We look for the strain along [001] under uniaxial stress that brings the mean nearest-neighbour distance of Mn2AlCo4Ge (P4/mmm) to 2.4766 Å (tolerance 0.0004 Å), using PET-OMat-S in UPET. Runs are possible only at -1.5, 0, +1.5 and +3 %.

Starting at 0 %, the calculation returns 2.4706 Å. The current result is too low. It is known that stretching a crystal usually moves its atoms apart. This points to +1.5 %, which gives 2.4735 Å. The last two runs, joined by a straight line, point to about +3.1 %. The next run, at +3 %, the nearest available setting, gives 2.4766 Å. This lies within the tolerance, so the search ends after three runs.